The question here is at which shear strain between [001] and [110] the minimum direct gap of Mg2SiO4 (spinel) reaches 4.606 eV, within 0.010 eV. I answered it with PBEsol calculations in VASP 6.6.1. The atomic positions and cells were relaxed with PBE beforehand. The calculations can only be done at 0, +1.8, +3.6 and +5.4 %.

A first run is made at 0 %. It gives 4.661 eV. A value above the target at the end of the range leaves only one direction open. The run with +3.6 % comes next and gives 4.587 eV. The runs at 0 % and +3.6 % enclose the target. The setting +1.8 % lies between them. There the result is 4.641 eV. The settings +1.8 % and +3.6 % are neighbours. The target of 4.606 eV lies between their results. Neither result is within the tolerance. The closest one is +3.6 %, with 4.587 eV. A straight line between the two results reaches the target at about +3.0 %.